Which of these 12 crystals of space group R3m that contain nitrogen has an elastic constant C13 of 41.5 GPa, within 5.0 GPa? I calculated the elastic constant C13 one candidate at a time with PET-OMAD-S in UPET 0.3.1.

We already have the formation energy for all candidates from earlier calculations:

```
candidate    formation energy (eV/atom)
YSc2Ga2N5                         -1.22
YSc2GaN4                          -1.51
ZrHfTi2N4                         -1.93
ZrVCN                             -1.10
CaTiPN                            -1.23
Ga2In5As6N                        -0.10
HfTi3CN3                          -1.71
CdSnAsN                            0.32
Ga4In3As5N2                       -0.06
Ga5As2P2N                         -0.23
Ga2In2AsN3                        -0.11
AlIn4N5                           -0.23
```

For crystals of space group R3m that contain nitrogen, previous results show the elastic constant C13 is mostly lower where the formation energy is higher. We use this to pick the next candidate. The first run is for Ga2In5As6N: 35.3 GPa. That's too low, so next is a crystal with a lower formation energy: Ga5As2P2N, at -0.23 eV/atom. It gives 41.8 GPa. That is the one. Finished after two runs.